# Biaxial strain in its plane and the ionisation energy of BSb (single layer)

The biaxial strain in its plane is varied until the calculated ionisation energy of BSb (single layer) comes within 0.01 eV of 4.61 eV. All runs use PBEsol in GPAW 26.7.0. No settings other than -1, 0, +1 and +2 % are accessible to calculation.

At +2 %, the first run yields 4.66 eV. At the limit of the range the value obtained was higher than required. The search therefore moves inward to 0 %, for which the calculation gives 4.57 eV.

A straight line through the last two runs reaches the target at about +0.9 %. The nearest available setting, +1 %, gives 4.61 eV. This result lies within the tolerance, and the search ended.